The task is to find the biaxial strain in the (001) plane that brings the volume per atom of Ni3Au3Sn2 (Pm) to 15.485 Å³ within 0.006 Å³. To this end, calculations were performed with PBEsol in VASP. The available settings are limited to -0.8, 0, +0.8 and +1.6 %, and calculations at intermediate values are not possible.

The initial run was made at 0 % and produced 15.405 Å³. Because stretching a crystal usually gives it more volume, a value that is too low indicates which side of the range to pursue. The run at +0.8 % was chosen on that basis and yields 15.448 Å³.

A linear estimate from the last two results places the target at about +1.49 %. The run was made at +1.6 %, the closest setting available, and yielded 15.486 Å³. The search is therefore complete, having required three runs in total.

The table below gives the complete record of runs, arranged in the order in which they were made.

| strain (%) | volume per atom (Å³) |
|---|---|
| 0 | 15.405 |
| 0.8 | 15.448 |
| 1.6 | 15.486 |